Using PBEsol in SIESTA, calculate the ionisation energy of 10 films with (11-20) faces one by one until one comes to 4.860 eV within 0.050 eV. From previous calculations, the band gap of each candidate is as follows.

```
candidate        crystal structure             film  band gap (eV)
MgO(11-20)                wurtzite            9.9 Å            3.2
GaInBiAs(11-20)               P3m1            8.7 Å            0.7
SiSn(11-20)               wurtzite  8.5 Å, H-capped            1.5
GaInSbP(11-20)                P3m1            8.4 Å            1.2
CdHgS2(11-20)                 P3m1            6.2 Å            1.9
Ga3Sb2As(11-20)               P3m1            8.5 Å            0.8
In2SbP(11-20)                 P3m1            8.7 Å            1.2
AgHF2(11-20)                  R-3m            7.4 Å            2.0
Y2SeC(11-20)                  R-3m            3.7 Å            1.4
GaAs(11-20)               wurtzite           10.0 Å            1.3
```

In earlier results for films with (11-20) faces, a higher ionisation energy was mostly found together with a larger band gap. This steers the choice. The first crystal calculated is CdHgS2(11-20), giving 5.802 eV. Going to a smaller band gap because the value is too high: GaInSbP(11-20), band gap 1.2 eV, result 4.894 eV. This is the crystal sought (target 4.860 eV). Search stopped after two runs.